## Crystals of space group R-3: screening for a target transverse speed of sound

Among 11 crystals of space group R-3, a crystal with a transverse speed of sound of 1.57 km/s is sought, within a tolerance of 0.10 km/s. Each candidate is calculated in turn, with SevenNet-l3i5 in SevenNet 0.13.0.

As a guide, the mean atomic mass of each candidate is tabulated below.

| candidate | mean atomic mass (u) |
|---|---|
| Y2CdSiO6 | 41 |
| VAl3O6 | 23 |
| ScInO3 | 42 |
| Al3InO6 | 29 |
| WSe3O12 | 38 |
| FeCo12Ir | 68 |
| Li2NbVO6 | 25 |
| Na2TaNbO6 | 42 |
| Na2Pb6BiSbO12 | 82 |
| La2HgSnO6 | 69 |
| Zr3Hf3AlGe | 114 |

Previous results for crystals of space group R-3 point to an opposing tendency, namely that a higher mean atomic mass mostly accompanies a lower transverse speed of sound. This informs the choice.

1. The search began with Na2TaNbO6. Its transverse speed of sound came out as 3.12 km/s.
2. As the value is too high, the search moved to a higher mean atomic mass, choosing Na2Pb6BiSbO12 (82 u). The calculation gave 1.60 km/s.

The result matches the target of 1.57 km/s, so this is the crystal that was looked for. The search took two runs.